The task is to find, among 14 films that contain zinc, a crystal with an ionisation energy of 7.4 eV, within 0.2 eV. Candidates are calculated one after another with HSE06@PBE in GPAW. The geometries entering these calculations come from an earlier relaxation with PBE. For each candidate, the band gap has already been calculated. These values are collected in the following table.

```
candidate          crystal structure                    film  band gap (eV)
Mg2ZnO3(001)                    Immm                  13.6 Å          3.067
MgZn3Se2S2(11-20)               P3m1                  10.0 Å          3.133
Zn3S2O(10-10)                      –  10 Å, O at the surface          2.749
ZnCdTe2(11-20)                  P3m1                   9.0 Å          2.407
ZnP2O6(001)                     C2/c                   9.5 Å          4.342
MgZnF4(100)                  P-42_1m                   4.7 Å          7.090
ZnSiP2(110)                    I-42d                  17.2 Å          1.624
ZnSO4(100)                       I-4                  10.0 Å          6.160
ZnCd2Te3(100)                  I-4m2                   9.1 Å          2.092
MgZn2CdO4(11-20)                P3m1                   6.7 Å          2.822
MgZn2SeS2(11-20)                P3m1                   4.0 Å          3.793
ZnCd2Se2S(010)                    Cm                   6.3 Å          2.527
Mg2ZnTe2S(11-20)                P3m1                   8.7 Å          2.713
CdZnS2(11-20)                    R3m                   4.0 Å          3.399
```

Earlier results for films that contain zinc show that those with a larger band gap mostly have a higher ionisation energy. This guides the choice of the next candidate.

The search opens with MgZn2SeS2(11-20). Its ionisation energy is 6.9 eV.

This is too low, so a crystal with a larger band gap is chosen next: ZnSO4(100), with a band gap of 6.160 eV. It gives 9.7 eV.

From the last two results, a linear estimate places the target near a band gap of 4.216 eV. ZnP2O6(001), with 4.342 eV, is the nearest candidate left and gives 8.7 eV.

After three runs, the search ends without a match. The results so far, together with the rule that guided the search, place the wanted crystal at a band gap between 3.793 eV and 4.342 eV, yet none of the remaining candidates falls within that interval. The closest result was obtained for MgZn2SeS2(11-20), at 6.9 eV.